Adjusting the strain along [010] under uniaxial stress to set the volume per atom of W6Mo (Fmmm)

At which strain along [010] under uniaxial stress does the volume per atom of W6Mo (Fmmm) reach 15.765 Å³, within 0.008 Å³? Calculations with r2SCAN+rVV10 in VASP 6.6.1 answer this. For this question the available settings are -0.75, 0, +0.75 and +1.5 %, and the answer must be drawn from among them.

We begin at 0 % and obtain 15.655 Å³.

The value so far is too low. Since stretching a crystal usually gives it more volume, the next setting lies on the side that corrects this, and it is +1.5 %. It gives 15.763 Å³.

This lies within the tolerance of the target, so the search ends after two runs.